Among 12 crystals that contain aluminium, we search for a volume per atom of 16.68 Å³, with a tolerance of 0.60 Å³. The volume per atom is calculated for one candidate after another, with PBE in VASP.

For each candidate, the mean atomic mass is known in advance. The values are listed here.

| candidate | structure | mean atomic mass (u) |
|---|---|---|
| AlN | CsCl type | 20.5 |
| Al2BN3 | P-4m2 | 17.8 |
| TaZnAl2N4 | P3m1 | 44.5 |
| Al4GaRu2 | Cmmm | 54.3 |
| Y3AlN4 | P4/mmm | 43.7 |
| Al2BAs2 | P4/mmm | 42.9 |
| Al5GaAs6 | P-4m2 | 54.5 |
| Al3BN2 | P4/mmm | 20.0 |
| ScAl3 | Amm2 | 31.5 |
| Al3Si2F | P6/mmm | 26.0 |
| Al3B2Sb | Amm2 | 37.4 |
| HfAl2N3 | P6_3mc | 45.7 |

The choice was guided by earlier results for crystals that contain aluminium. In that group, those with a higher mean atomic mass mostly have a larger volume per atom.

For ScAl3, the first candidate, we get 17.30 Å³.

That value is too high. We move to a lower mean atomic mass and take Al3Si2F, whose mean atomic mass is 26.0 u. The result is 16.53 Å³.

It meets the target within the tolerance. The search needed two runs to find this crystal.